Using UPET 0.3.1 with PET-MAD-S 1.6, we search for the pressure that brings the density of LiBr (rock salt) to 3.88 g/cm³ within 0.03 g/cm³. The accessible settings are restricted to 0, 1.5, 3 and 6 GPa.

The run at 0 GPa returns 3.53 g/cm³. The value is too low. Since pressure raises the density, the next setting is 1.5 GPa, which gives 3.70 g/cm³.

A linear estimate from the last two runs points to about 3.1 GPa. We run the nearest setting, 3 GPa, and obtain 3.86 g/cm³. This is within tolerance of the target, and no further runs are needed.